The question here is which of 10 crystals that contain tin has an elastic constant C44 of 98.2 GPa to within 4.0 GPa. We calculate the elastic constant C44 candidate by candidate with PET-OMat-S+D3(BJ), using UPET 0.3.1. For reference, the table below lists the formation energy of each candidate, taken from earlier calculations.

<table>
<tr><th>candidate</th><th>structure</th><th>formation energy (eV/atom)</th></tr>
<tr><td>MgSn2I6</td><td>P-31m</td><td>-0.939</td></tr>
<tr><td>Ge5SnN8</td><td>R-3m</td><td>-0.072</td></tr>
<tr><td>SnSe2</td><td>CdI2 type</td><td>-0.382</td></tr>
<tr><td>HfSnS4</td><td>P3m1</td><td>-1.124</td></tr>
<tr><td>MgCdSn2P4</td><td>I-4</td><td>-0.190</td></tr>
<tr><td>ZnSnS3</td><td>P3m1</td><td>-0.548</td></tr>
<tr><td>Sn3Se5S</td><td>R3</td><td>-0.406</td></tr>
<tr><td>Zr2Sn3Se5S5</td><td>P3m1</td><td>-0.884</td></tr>
<tr><td>Cs2SnPbCl6</td><td>P4/m</td><td>-1.766</td></tr>
<tr><td>Cs2SnBr6</td><td>Fm-3m</td><td>-1.564</td></tr>
</table>

For crystals that contain tin, earlier results indicate that the elastic constant C44 is mostly higher where the formation energy is higher. We rely on this when choosing candidates. For Ge5SnN8, the first candidate, we obtain 137.3 GPa. The result exceeds the target, which points to a lower formation energy. We therefore take ZnSnS3 (-0.548 eV/atom) and obtain 6.1 GPa. Following a straight line through the previous two results, the target lies at a formation energy of about -0.214 eV/atom. We therefore take MgCdSn2P4, whose formation energy of -0.190 eV/atom is closest among the rest, and obtain 40.6 GPa. Our results, together with the rule that guided the search, narrow the formation energy of the wanted crystal to a window from -0.190 eV/atom to -0.072 eV/atom. No untried candidate lies in that window, so the search ends here after three runs. The closest result was 137.3 GPa for Ge5SnN8.